Among 13 crystals with the rutile structure, one is sought whose mean nearest-neighbour distance equals 3.14 Å, to within 0.03 Å. Candidates are calculated one after another with r2SCAN, using GPAW 26.7.0. The mean atomic mass of each candidate is already known and is listed in the following table.

```
candidate,mean atomic mass (u)
RuS2,55.06
CaC2,21.37
CdF2,50.14
IrO2,74.74
MgCl2,31.74
GeS2,45.58
CaI2,97.96
BeH2,3.68
RuO2,44.36
Mo2N,68.64
Ti2N,36.58
BeF2,15.67
RuSe2,86.34
```

Earlier results for crystals with the rutile structure show that those with a higher mean atomic mass mostly have a larger mean nearest-neighbour distance, and this tendency guides the choice of candidates.

For RuO2, the first candidate, the mean nearest-neighbour distance is found to be 1.93 Å. Because this value is below the target, the next calculation concerns CaI2, whose mean atomic mass is higher, at 97.96 u. It returns 3.13 Å. With 3.13 Å, CaI2 satisfies the target of 3.14 Å, after two runs.